Using PBEsol in VASP, we searched for the biaxial strain in the (100) plane at which the density of HfTiGe2 (Cmmm) equalled 8.971 g/cm³ within 0.010 g/cm³. Runs could be carried out only at 0, +0.75, +1.5 and +2.25 %, so the search was restricted to these settings.

Starting at 0 %, we found 9.127 g/cm³.

At this stage the value was too high. It is known that stretching a crystal usually lowers its density. The search therefore continued with +1.5 %, and the result was 8.977 g/cm³. With the result inside the tolerance around the target of 8.971 g/cm³, the search finished after two runs.